Goal: find which of 10 crystals that contain carbon has an elastic constant C33 of 332.6 GPa, within 10.0 GPa. We calculate the elastic constant C33 one candidate at a time with MACE-MPA-0 in MACE.

The table lists the volume per atom of every candidate, taken from earlier calculations.

| candidate | structure | volume per atom (Å³) |
|---|---|---|
| Ti4Al2CO | P-3m1 | 13.4 |
| VGaGeC | P3m1 | 15.4 |
| TaNb2C3 | P-3m1 | 11.4 |
| V8CN | P4/mmm | 12.5 |
| LuNbC2 | R-3m | 12.8 |
| In2CN | R-3m | 13.5 |
| Ga2CO | P3m1 | 12.7 |
| Hf3TiCN3 | I4mm | 11.3 |
| Ta3Nb4WC4 | P3m1 | 13.8 |
| Hf3CrC2N2 | P4mm | 11.5 |

Among crystals that contain carbon, a larger volume per atom mostly goes with a lower elastic constant C33, according to earlier results. The search uses this to pick candidates. Ti4Al2CO goes first, with an elastic constant C33 of 298.0 GPa. Below target, so a smaller volume per atom is next: LuNbC2 (12.8 Å³) gives 334.6 GPa. That settles it. This crystal is the one sought, found after two runs.